**Finding the biaxial strain in the (10-10) plane that gives CuScO2 (P6_3/mmc) a chosen maximum zone-centre phonon frequency without LO shift**

For CuScO2 (P6_3/mmc), the question is which biaxial strain in the (10-10) plane brings the maximum zone-centre phonon frequency without LO shift to 689 cm⁻¹, within 5 cm⁻¹. Runs with PET-OMat-S+D3(BJ) in UPET 0.3.1 settle it. For this question the available settings are -2.4, -1.2, 0, +1.2 and +2.4 %, and the answer must be drawn from among them.

The search starts at -2.4 %, where the calculation gives 793 cm⁻¹. A value that is too high at the very edge of the range leaves only one side to search. Of the settings on that side, -1.2 % comes next. It gives 765 cm⁻¹.

By a linear estimate from the two latest runs the target lies at about +2.1 %, so the next run is made at +2.4 %, the nearest setting available. It gives 687 cm⁻¹. The result meets the target of 689 cm⁻¹ within the tolerance, which ends the search after three runs.